## Screening crystals that contain magnesium for a target effective electron mass

Among 8 crystals that contain magnesium, I look for one whose effective electron mass is 0.196 mₑ within 0.009 mₑ. Each candidate gets its own PBEsol+D3 calculation in SIESTA. For the structures, I used the result of a relaxation with r2SCAN done before these runs.

The band gap of each candidate is known from earlier calculations and is listed below.

```
candidate         band gap (eV)
MgCd3O4 (Amm2)             0.31
MgZnCd2O4 (Amm2)           0.59
MgSnO2 (Pmmn)              1.75
MgZn3O4 (Amm2)             1.40
Mg2Ge2N3Cl3 (R3)           1.67
MgZn2CdO4 (Pm)             0.88
MgZnO2 (Cm)                1.91
MgZn3O4 (Pm)               1.25
```

Among crystals that contain magnesium, a larger band gap has mostly gone with a larger effective electron mass in earlier results, and this guides my choice.

The search begins with MgCd3O4. Its effective electron mass is 0.112 mₑ.

That is too low, so I take a crystal with a larger band gap next: MgZn2CdO4, whose band gap is 0.88 eV. It gives 0.186 mₑ.

Too low, so I move to a larger band gap and pick MgZn3O4 (Pm) (1.25 eV). The result is 0.200 mₑ.

This crystal meets the target, and I end the search.